Finding a target work function among films with (100) faces that contain germanium

Among 11 films with (100) faces that contain germanium, one with a work function of 4.28 eV, within 0.05 eV, is sought. Calculations use PBEsol in VASP 6.6.1, for one candidate at a time.

The table below gives the mean nearest-neighbour distance of every candidate. These values come from earlier calculations.

| candidate | crystal structure | film | mean nearest-neighbour distance (Å) |
|---|---|---|---|
| PdIrGe(100) | P4/nmm | 9.6 Å | 2.442 |
| Pd2W5Si5Ge3(100) | – | 8 Å, Pd at the surface | 2.579 |
| TiSiGe(100) | C2/m | 6.9 Å | 2.552 |
| TiTaSi3Ge(100) | C2 | 6.3 Å | 2.562 |
| PtGe2(100) | Pnnm | 14.4 Å | 2.470 |
| Ti2Ga3Ge3(100) | – | 8 Å, Ge at the surface | 2.648 |
| Ca2Pd2Ge(100) | Fdd2 | 9.9 Å | 2.652 |
| Lu2Al2SiGe(100) | Imm2 | 7.9 Å | 2.587 |
| Pd2SiGe(100) | Pmn2_1 | 7.0 Å | 2.406 |
| TiNiGe2(100) | Pmn2_1 | 7.7 Å | 2.451 |
| NiPdGe2(100) | Pmn2_1 | 7.0 Å | 2.366 |

Among films with (100) faces that contain germanium, earlier results link a larger mean nearest-neighbour distance to a smaller work function in most cases. This guides the search.

The first candidate is TiNiGe2(100). Its work function comes out at 4.36 eV. The result is too high. We turn to a larger mean nearest-neighbour distance and choose PtGe2(100) (2.470 Å). It yields 4.85 eV. The result for PtGe2(100) moved away from the target. This goes against the rule of thumb. So the mean nearest-neighbour distance is not all that counts. The search goes on. Since the result is too high, Pd2W5Si5Ge3(100) comes next. Its mean nearest-neighbour distance of 2.579 Å is larger. The calculation gives 4.69 eV. Since the result is too high, Ti2Ga3Ge3(100) comes next. Its mean nearest-neighbour distance of 2.648 Å is larger. The calculation gives 4.31 eV. This meets the target of 4.28 eV, so the search ends here.